**Biaxial strain in the (001) plane required for a target density of SrTi2PbO6 (P4/mmm)**

Calculations with r2SCAN in VASP determine the biaxial strain in the (001) plane at which the density of SrTi2PbO6 (P4/mmm) comes to 6.592 g/cm³, within 0.009 g/cm³. The accessible settings are limited to -1, -0.5, 0, +0.5 and +1 %.

At 0 %, the first result is 6.673 g/cm³.
Because stretching a crystal usually lowers its density, a value that is too high calls for a move to +1 %. That setting gives 6.586 g/cm³.
The result is within the tolerance, so the search stops here, after two runs.
Interpolated between runs, 6.592 g/cm³ corresponds to about +0.931 %.